## Finding the biaxial strain in the (010) plane at which Al2GaInO6 (Cm) reaches the wanted minimum direct gap

The task was to find, by calculation with PBE0@PBE in GPAW, the biaxial strain in the (010) plane at which Al2GaInO6 (Cm) has a minimum direct gap of 5.320 eV within 0.010 eV. The structures used here come from an earlier relaxation with PBEsol, not with the method used for these values. Keep in mind that we can run it at -1.5, -0.75, 0, +0.75 and +1.5 %, and at no other setting.

At +1.5 %, the first calculation gave 5.165 eV.
Next comes 0 %, with a result of 5.324 eV. The reason for this choice is that the first run, at an end of the available settings, gave a value that was too low, which leaves only one side open.
This result is close enough to 5.320 eV, so no further runs are needed. The search took two runs in total.